### Looking for the right formation energy among crystals of space group Immm

We're looking among 9 crystals of space group Immm for one with a formation energy of -2.07 eV/atom, to within 0.07 eV/atom. We work through them one by one, using optB88-vdW in VASP 6.6.1.

Earlier calculations give us the volume per atom for each candidate, listed here:

| candidate | volume per atom (Å³) |
|---|---|
| Ge3SnO8 | 10.363 |
| V2NiSi6 | 14.484 |
| NbMoB4 | 9.106 |
| NiRu2Si6 | 14.547 |
| Co2NiSi6 | 13.025 |
| GeSn3O8 | 11.774 |
| NiPt2Si6 | 15.617 |
| NiPd2Si6 | 15.599 |
| SiGe2SnO8 | 9.948 |

Looking at earlier results for crystals of space group Immm, we see that a larger volume per atom usually comes with a higher formation energy. That tells us where to look.

1. The first candidate is NiPt2Si6, which gives -0.29 eV/atom.
2. Too high. Next is Ge3SnO8, whose volume per atom is smaller at 10.363 Å³, and it gives -1.83 eV/atom.
3. A straight line through the last two results puts the target at a volume per atom of about 9.544 Å³. The closest remaining candidate is SiGe2SnO8, at 9.948 Å³, and it gives -2.05 eV/atom.

SiGe2SnO8 works, with -2.05 eV/atom. We needed three runs to find it.